# Screening crystals that contain niobium for a specified formation energy

Which of 12 crystals that contain niobium has a formation energy of -1.13 eV/atom, to within 0.10 eV/atom? To answer this, the formation energy is calculated with PBE in VASP for one candidate at a time. The table below lists the mean nearest-neighbour distance of each candidate, taken from earlier calculations.

| candidate | structure | mean nearest-neighbour distance (Å) |
|---|---|---|
| ZrNbCN | P4mm | 2.25 |
| Ti2NbMoSi8 | C222 | 2.53 |
| Nb3Co2NiSi3 | P3m1 | 2.39 |
| Nb2AlCo | F-43m | 2.72 |
| NbWO4 | I-4m2 | 2.00 |
| Zr2HfNbSi4 | Pmmm | 2.68 |
| ZrNbF6 | Fm-3m | 2.08 |
| BaTa2Nb2O11 | R-3m | 1.94 |
| NbCu2SbO6 | R-3 | 2.00 |
| HfTiNbN3 | P3m1 | 2.18 |
| ZrNbN2 | P-3m1 | 2.24 |
| SrLiLaNb3O9 | P3m1 | 2.12 |

For crystals that contain niobium, earlier results suggest that a larger mean nearest-neighbour distance usually accompanies a higher formation energy, and the candidates are chosen with this in mind.

For SrLiLaNb3O9, the first candidate, the calculation yields -2.76 eV/atom. Being too low, this value points to a crystal with a larger mean nearest-neighbour distance. Ti2NbMoSi8, with 2.53 Å, is calculated next and gives -0.53 eV/atom. A straight line through the preceding two results meets the target at a mean nearest-neighbour distance of approximately 2.42 Å. The candidate closest to this is Nb3Co2NiSi3, with 2.39 Å, and it yields -0.34 eV/atom. Against the expected tendency, Nb3Co2NiSi3 lies further from the target than before. The mean nearest-neighbour distance evidently does not determine the outcome on its own, and the search proceeds. Being too high, this value points to a crystal with a smaller mean nearest-neighbour distance. HfTiNbN3, with 2.18 Å, is calculated next and gives -1.50 eV/atom. Drawing a straight line through the two most recent results, the target corresponds to a mean nearest-neighbour distance of approximately 2.25 Å. The closest remaining candidate is ZrNbCN, at 2.25 Å, which gives -1.08 eV/atom. This crystal is therefore the one sought, and the search ends.